At which biaxial strain in the (0001) plane does the maximum zone-centre phonon frequency without LO shift of B6PN5 (R3) come to 1116 cm⁻¹, within 4 cm⁻¹? This is answered with calculations using PBEsol in VASP 6.6.1. The choice is limited to -3.6, -2.4, -1.2 and 0 %, because runs were possible only at these settings.

The search begins at 0 %, and the result there is 1088 cm⁻¹.

With the first run at the limit of the range and its value too low, only the settings on the far side were left to try. −2.4 % came next and gave 1144 cm⁻¹.

A straight line through the last two runs reaches the target at about −1.2 %. The nearest available setting is −1.2 %, which gives 1116 cm⁻¹.

With 1116 cm⁻¹ at −1.2 %, the target is met after three runs.